For MgSiAs2 (I-42d), at which biaxial strain in the (001) plane does the band gap come to 2.02 eV within 0.03 eV? This is settled by B3PW91 calculations in VASP. Worth bearing in mind that runs are limited to -3, -1.5, 0, +1.5 and +3 %.

The first run, at 0 %, gives 2.28 eV. The value is above the target. With only one point the direction is unknown, so we try -3 %, which gives 2.59 eV. Drawing a straight line through the last two points puts the target near +2.5 %. We run the nearest available setting, +3 %, and get 2.04 eV. That is within the tolerance of the target, so the search stops here after three runs.